**Setting the volume per atom of InAs (zinc blende) by varying the share of In replaced by Ga**

We ask at which share of In replaced by Ga the volume per atom of InAs (zinc blende) reaches 24.0 Å³, within 0.3 Å³. We answer this with r2SCAN+D4 calculations in the unnamed code. Calculations are available only at 0, 25, 50, 75 and 100 %.

The initial setting is 25 %. It yields 26.7 Å³.
The first value is too high. To learn which way to move, we run at 0 %. This gives 28.2 Å³.
Fitting a straight line to the last two points gives roughly 70 %. The nearest setting we can use is 75 %. It returns 23.8 Å³.
The target, 24.0 Å³, is thus met within the tolerance. In total the search took three runs.